### The volume per atom of crystals that contain ruthenium: locating a crystal with a wanted value

The question is which of 11 crystals that contain ruthenium has a volume per atom of 14.90 Å³, within 0.30 Å³. It is answered by calculating the volume per atom of the candidates one by one, with MACE-MPA-0 in MACE. Each candidate has a known mean atomic mass, and these values are listed in the following table.

```
candidate   structure  mean atomic mass (u)
Co3RuSi3Ge         R3                  54.3
In3Ru        P4_2/mnm                 111.4
PdRuOs4          Cmme                 161.4
AlIn2RuO6         R-3                  45.4
LiLaRu2O6        Imm2                  44.4
IrRu           P4/nmm                 146.6
SrNbRu2Si2       P4mm                  73.1
TiAlCoRu        F-43m                  58.7
Al4NiPtRu2     P4/mmm                  70.5
MnRu2Si       Heusler                  71.3
AlGaCoRu         P4mm                  64.2
```

For crystals that contain ruthenium, the mean atomic mass and the volume per atom have mostly risen together in earlier results: a higher mean atomic mass went with a larger volume per atom. The next candidate is chosen on this basis. The calculation is first made for IrRu, giving 14.19 Å³. This result is too low, so a crystal with a higher mean atomic mass is chosen next: PdRuOs4, whose mean atomic mass is 161.4 u. It gives 14.91 Å³. The crystal that was sought has thus been found.